We wish to know the biaxial strain in the (001) plane at which the volume per atom of TiNbAl2Co4 (P-4m2) comes to 12.883 Å³, give or take 0.010 Å³. Calculations with PBE, carried out in Quantum ESPRESSO, will settle the question. It should be borne in mind that the computations are limited to -1, -0.5, 0, +0.5 and +1 %.

The opening run is made at -1 %, and it returns 12.755 Å³.

Our value is too low at this stage. Since stretching a crystal usually gives it more volume, the next setting to try is 0 %, and it gives 12.877 Å³. We are within the tolerance, so the search is complete.